At which strain along [001] under uniaxial stress does the minimum direct gap of Mg3ZnO4 (P4/mmm) reach 4.01 eV, within 0.01 eV? Calculations with PBE in FLEUR answer this. Before these calculations, the structures had been relaxed with LDA. Only the values -4.5, -3, -1.5 and 0 % can be sampled in the calculations.

The first run, at 0 %, gives 3.91 eV.
Run one used the outermost setting, and the value came out too low. The remaining settings are all on one side. The search moved to -3 %. This run gave 4.11 eV.
A straight line through the last two runs reaches the target at about -1.5 %. The nearest available setting is -1.5 %, which gives 4.01 eV.
The value is within the tolerance. No further runs are needed. The search took three runs.